The ionisation energy of 12 films that contain carbon is calculated one candidate at a time, with HSE06@PBE in GPAW, until one comes within 0.09 eV of 3.95 eV. Structural relaxation preceded these calculations and was performed with PBEsol.

The candidates and their band gaps, taken from earlier calculations, are as follows.

```
candidate	crystal structure	film	band gap (eV)
ZrSiC2(11-20)	R3m	9.9 Å	1.5
Zn5Si5Se2C5S3(11-20)	–	8 Å, Se at the surface	1.7
Ge2SnC3(010)	Imm2	15.0 Å, H-capped	2.4
Rb3Sr3C3S2O7F3(11-20)	–	8 Å, S at the surface	4.2
GeSiC2(11-20)	R3m	6.3 Å, H-capped	3.5
AlInTeC(11-20)	R3m	7.7 Å	1.6
CaMgC2N4(010)	C2/m	8.6 Å	4.1
RbC2N3(010)	Pbcm	9.8 Å	5.6
SiC(11-20)	wurtzite	10.8 Å, H-capped	3.8
Sr2CN2Cl2(010)	C2/m	8.5 Å	4.3
KCSN(010)	–	13 Å, S at the surface	5.3
PbCO3(010)	–	8 Å, O at the surface	5.1
```

Among films that contain carbon, earlier calculations indicate that those with a larger band gap generally also have a higher ionisation energy, and the selection was made on this basis.

The search begins with GeSiC2(11-20), which gives 5.47 eV. The value exceeds the target. The next candidate therefore has a smaller band gap: AlInTeC(11-20), at 1.6 eV, which gives 5.32 eV. This result is too high, so a crystal with a smaller band gap is taken next: ZrSiC2(11-20), with 1.5 eV. It gives 3.99 eV. This crystal is therefore the one sought.